We search among 11 crystals that contain oxygen for one with a band gap of 5.9 eV within 0.1 eV, computing one candidate at a time with HSE06@PBE in GPAW. We take the crystal structures as relaxed with r2SCAN and do not relax them again.

For each candidate we already know the mean atomic mass, given below:

```
candidate           mean atomic mass (u)
Zr3HfO8 (C2/m)                        48
HfGeO4 (P-4m2)                        53
SiGeO4 (P-3m1)                        27
Al3GaO6 (R3)                          25
Mg2SiGeSn2O10 (Cm)                    34
In2PbO4 (Ama2)                        72
LaSO (Cmce)                           62
LaLu2AlO6 (R3)                        61
PbSe2O5 (P2_1/c)                      56
MgZnSiO4 (C2/m)                       26
SrAg2O2 (I4_1/amd)                    67
```

Among crystals that contain oxygen, a higher mean atomic mass has mostly gone together with a smaller band gap in earlier results, and the search makes use of this.

We start with In2PbO4. The calculation gives 3.6 eV. The result lies below the target. We move to a lower mean atomic mass and choose Zr3HfO8 (48 u), which yields 5.4 eV. Too low. Next comes Mg2SiGeSn2O10, with a lower mean atomic mass of 34 u. We obtain 3.9 eV. For Mg2SiGeSn2O10 the value moves the wrong way. The mean atomic mass guides the search only in part, and we continue. Since the result is too low, we go to a lower mean atomic mass: Al3GaO6, at 25 u, gives 6.8 eV. The last two results define a line that meets the target at a mean atomic mass of roughly 28 u. We choose SiGeO4, with 27 u, and get 5.9 eV. This crystal matches the target of 5.9 eV, and the search stops after five runs.